The question was which of 9 crystals of space group P4/mmm that contain chlorine would reach a band gap of 3.91 eV, to within 0.20 eV. To answer it, the band gap was calculated for one candidate after another with PBE0@PBE, using GPAW 26.7.0. All crystals had first been relaxed with r2SCAN, and these structures were then used for the calculations. The table below gives the mean atomic mass of every candidate, which was known before the search.

\begin{tabular}{lr}
\hline
candidate & mean atomic mass (u) \\
\hline
CsSnIBrCl & 99 \\
NaAgCl2 & 50 \\
NaLiCl2 & 25 \\
K2PdCl4 & 47 \\
Li2ICl & 44 \\
Cs2Sn2IBr4Cl & 99 \\
Li2ClF & 17 \\
CsSnBr2Cl & 89 \\
Na2ClF & 25 \\
\hline
\end{tabular}

Since earlier results for crystals of space group P4/mmm that contain chlorine mostly paired a higher mean atomic mass with a smaller band gap, this was used to decide which candidate to try.

The search began with CsSnBr2Cl. Its band gap came out as 1.81 eV.

This was too low, so a crystal with a lower mean atomic mass was chosen next: NaAgCl2, whose mean atomic mass was 50 u. It gave 3.60 eV.

A straight line through the last two results put the target at a mean atomic mass of about 43 u. Of the remaining candidates, Li2ICl came closest, with 44 u, and it gave 6.26 eV.

The last two results, joined by a straight line, pointed to a mean atomic mass of about 49 u. The next candidate was therefore K2PdCl4, with 47 u, and it gave 3.77 eV.

This crystal was therefore the one sought, found after four runs.